For CdTe (zinc blende), I searched for the thickness of a film with (110) faces that gives an electron affinity of 4.222 eV within 0.030 eV, using calculations with LDA in PySCF 2.15.1. The atomic positions and cell shapes come from a relaxation that I had done before with PBE. My calculations are limited to the settings 4.7, 7, 9.4 and 11.7 Å.

My first run, at 4.7 Å, gave 3.588 eV.

The starting setting was already at the limit of the range, and the value was too low, so only one direction was left to search. The run with 7 Å gave 3.990 eV.

The last step went the right way but not far enough, so I went further on to 11.7 Å. This gave 4.222 eV.

Since this lies within the tolerance, I took it as the final result and stopped.